Among 16 crystals that contain aluminium, I search for a density of 4.87 g/cm³ within 0.30 g/cm³, using vdW-DF-C09 in SIESTA 5.4.2 for one candidate after another.

The table gives the known mean atomic mass of each candidate.

```
candidate      structure  mean atomic mass (u)
CaAl2        cubic Laves                    31
Al2NiOs           P4/mmm                    76
Zn2Al2S5           P-3m1                    38
AlGa3AsN3           P3m1                    44
CaAlCuSb2           P3m1                    75
AlGa2InAs4         P-42m                    73
Al4CuRh             Cmmm                    46
AlAuTeSe            Pmm2                   108
Al6CuPt3Rh2         Cmmm                    85
BaZrAl2O6         P4/mmm                    38
TiAlAg6             Pmm2                    90
AlN                P-6m2                    20
Al3RhIr2          P4/mmm                    95
AlInTeSe2            R3m                    85
BaAl4             I4/mmm                    49
Al2Cu             I4/mmm                    39
```

In earlier results for crystals that contain aluminium, the density mostly rises with the mean atomic mass, so a higher mean atomic mass points to a higher density. I picked candidates on that basis.

Starting with Al3RhIr2, I obtain a density of 11.66 g/cm³.

To bring the value down, I pick CaAl2, with a lower mean atomic mass (31 u), and get 2.48 g/cm³.

A linear estimate gives a mean atomic mass of about 48 u. The nearest remaining candidate is BaAl4 with 49 u, and its result is 3.50 g/cm³.

A straight line through the last two results puts the target at a mean atomic mass of about 73 u. Of the remaining candidates, AlGa2InAs4 comes nearest (73 u), and it gives 4.91 g/cm³.

So this crystal is the one I was looking for, found after four runs.